## TlBiS2 (R-3m): steering its energy above the undeformed crystal with the isotropic strain

At which isotropic strain does the energy above the undeformed crystal of TlBiS2 (R-3m) reach 11 meV/atom, to within 1 meV/atom? Calculations with PBEsol in the unnamed code answer the question. The available runs cover +0.6, +1.2, +1.8, +2.4 and +3 % and nothing in between.

Starting from +1.2 %, the calculation gives 5 meV/atom. The value so far is too low. Since the energy rises as the crystal is deformed further, the next setting to try is +1.8 %, which gives 11 meV/atom. This result falls inside the tolerance, and the search stops here.